## Finding the pressure that gives Sb (R-3m) a chosen lattice parameter c

The question here is at which pressure the lattice parameter c of Sb (R-3m) reaches 10.69 Å, within 0.02 Å. We answer it with PET-OMAD-S calculations in UPET 0.3.1. The available settings are limited to 0, 1, 2, 3 and 4 GPa.

Our first try is at 0 GPa, which gives 11.05 Å. Our current value is too high, and pressure usually shortens the lattice parameters. The search therefore moves to 1 GPa, which gives 10.88 Å.

From a straight line through the previous two runs, the estimate is about 2.1 GPa. The next run is at 2 GPa, as near to it as we can get, giving 10.77 Å. The last two runs, joined by a straight line, put the target at roughly 2.7 GPa. At 3 GPa, the closest setting to that, the result is 10.69 Å. The result is close enough to the target, so we are done after four runs.